Matching a wanted ionisation energy among sheets that contain antimony

Among 14 sheets that contain antimony, one is sought whose ionisation energy is 5.907 eV, within 0.050 eV. Each candidate is calculated in turn, using HSE06@PBE in GPAW. These calculations start from structures relaxed with PBE. Below, the band gap of each candidate is given. All values stem from earlier calculations.

```
candidate     band gap (eV)
YGeSbSe4                1.7
GaSb3Te4Se2             0.9
Bi5SbS9                 1.5
GeBiSbTe2Se2            1.2
BiSb3Se6                1.1
GaGeSbSe4               0.6
Bi5SbTe9                1.3
GeBiSbTe3Se             1.1
Bi3SbSe6                1.2
Bi5SbSe9                1.3
BiSbSeS2                1.1
BSb                     0.6
SnSb2Te4                0.8
Bi2Sb2Se5S              1.1
```

The choice is guided by earlier results. For sheets that contain antimony, those with a larger band gap mostly show a higher ionisation energy.

First, GaGeSbSe4 is calculated. The result is 5.279 eV.

Since this is too low, BiSb3Se6 is chosen next. Its band gap, 1.1 eV, is larger. It gives 5.871 eV.

This crystal is the one sought. The search took two runs.